At which biaxial strain in its plane does the mean nearest-neighbour distance of CdI2 (single layer) come to 3.0048 Å, within 0.0010 Å? This is found out here by a series of calculations with PET-MAD-S 1.6+D3(BJ), carried out in UPET. Calculations can be run only at the following settings: -0.8, 0, +0.8 and +1.6 %.

First, the calculation is run at 0 %, giving 2.9964 Å.

A value that is too low has been obtained. As stretching a crystal usually moves its atoms apart, the next run is made at +0.8 %. This run yields 3.0043 Å.

The target is therefore met within the tolerance, and the search ends here after two runs.